For ZrSiO4 (I4_1/amd), what biaxial strain in the (001) plane gives a minimum direct gap of 6.98 eV within 0.02 eV? Calculations with HSE06+D3(BJ)-ATM, done in the unnamed code, will tell us. The structures themselves come from an earlier relaxation with PBEsol, not from the method used for the properties. The available settings are -1, 0, +1 and +2 %. Any answer therefore has to be one of these values.

To start, we try 0 %, which gives 6.81 eV.

We are below the target. To learn which way to go, we need a second run, and at -1 % it gives 6.97 eV.

This meets the target within the tolerance, and the search stops here. All together, two runs were made.